### Searching films that contain manganese for a target net spin moment per atom

Search over 8 films that contain manganese for a net spin moment per atom of 1.416 μB within 0.040 μB. Method: RPBE in SIESTA 5.4.2, one candidate per run. Before these calculations, the structures were relaxed using PBEsol. Known densities of states near the Fermi level of the candidates, from earlier calculations:

| candidate | crystal structure | film | DOS within 0.2 eV of the Fermi level (states/eV per atom) |
|---|---|---|---|
| Mn2CdSi(110) | P4/mmm | 3.9 Å | 0.72 |
| Mn2Sb(100) | P4/nmm | 9.7 Å | 1.02 |
| MnInNi2(110) | Heusler | 4.2 Å | 0.66 |
| Mn3Sn(0001) | P6_3/mmc | 4.2 Å | 1.19 |
| Mn2Fe3(001) | Fmmm | 9.9 Å | 1.34 |
| Mn2FeSn(100) | Ama2 | 6.3 Å | 0.93 |
| MnNi2Sn(110) | Heusler | 8.4 Å | 0.61 |
| Mn2Fe2Co(100) | C2/m | 17.2 Å | 1.17 |

Among films that contain manganese, a higher density of states near the Fermi level has mostly gone with a larger net spin moment per atom in earlier results, and the choice follows this.

1. Start with MnNi2Sn(110): 1.085 μB.
2. Below the target, so a higher density of states near the Fermi level is needed: Mn2CdSi(110), at 0.72 states/eV per atom, gives 1.629 μB.
3. Linear estimate from the last two results: density of states near the Fermi level about 0.68 states/eV per atom. Closest remaining: MnInNi2(110) at 0.66 states/eV per atom, result 1.141 μB.

After three runs, the search ends without a match for 1.416 μB. By the results and the guiding rule, the density of states near the Fermi level should fall between 0.66 states/eV per atom and 0.72 states/eV per atom. No untried candidate has a density of states near the Fermi level there. The nearest result was that of Mn2CdSi(110), at 1.629 μB.